### Finding the biaxial strain in the (0001) plane that gives Cu3Ge (P-6m2) the required strain normal to the plane

We want the biaxial strain in the (0001) plane at which Cu3Ge (P-6m2) has a strain normal to the plane of 1.120 %, to within 0.100 %. The runs below use PBEsol in VASP 6.6.1. Only the settings -1.5, -0.75, +0.75 and +1.5 % can be used here, so any value in between has to be judged from these runs.

We start at +0.75 %. This gives -0.629 %. The current value is too low, and a crystal that is stretched in a plane usually gets thinner across it. This points to -1.5 % as the next setting. The run gives 1.183 %. That meets the target within the tolerance, which ends the search after two runs. By interpolation between the runs, the value would hit 1.120 % exactly at roughly -1.422 %.